Take TiBr2F2 (Cmmm). Which biaxial strain in the (010) plane gives it a mean nearest-neighbour distance of 2.144 Å, to within 0.002 Å? We'll find out by running PBE+D3(BJ) in GPAW. We can't pick any setting we like. We can run at -2, -1, 0, +1 and +2 %, and only there.

Let's begin at 0 %. We get 2.134 Å. So far the value is too low. We know that stretching a crystal usually moves its atoms apart. So the next setting is +2 %. It gives 2.155 Å.

Draw a straight line through the last two runs. It hits the target at about +1.0 %. The nearest setting we can use is +1 %. There we get 2.144 Å. That is inside the tolerance. We end the search after three runs.

This table collects the runs we just went through, in order.

```
strain (%)  mean nearest-neighbour distance (Å)
0                                         2.134
2                                         2.155
1                                         2.144
```